## Search among crystals of two elements for a specified maximum zone-centre phonon frequency without LO shift

Which of 11 crystals of two elements has a maximum zone-centre phonon frequency without LO shift of 267.89 cm⁻¹, within 10.00 cm⁻¹? To answer this, candidates are calculated one after another using r2SCAN+D4 in VASP.

The volume per atom of each candidate is known from earlier calculations and is listed below.

| candidate | volume per atom (Å³) |
|---|---|
| AuSb2 (fluorite) | 26.276 |
| ZnS (zinc blende) | 19.350 |
| MgCl2 (R-3m) | 22.189 |
| SrMg (CsCl type) | 36.628 |
| AlP (wurtzite) | 20.305 |
| MgAg (CsCl type) | 17.765 |
| Al2Au (antifluorite) | 17.881 |
| InAs (wurtzite) | 28.204 |
| ZnTe (zinc blende) | 28.187 |
| AlAs (zinc blende) | 22.641 |
| InN (zinc blende) | 15.537 |

Earlier results for crystals of two elements show that those with a larger volume per atom mostly have a lower maximum zone-centre phonon frequency without LO shift, and this guides the choice of candidates.

1. A first calculation, for AuSb2, returns 99.48 cm⁻¹.
2. Since the result is below the target, Al2Au is chosen next for its smaller volume per atom of 17.881 Å³. Its result is 272.33 cm⁻¹.

The result is within tolerance of the target, which identifies this as the crystal sought.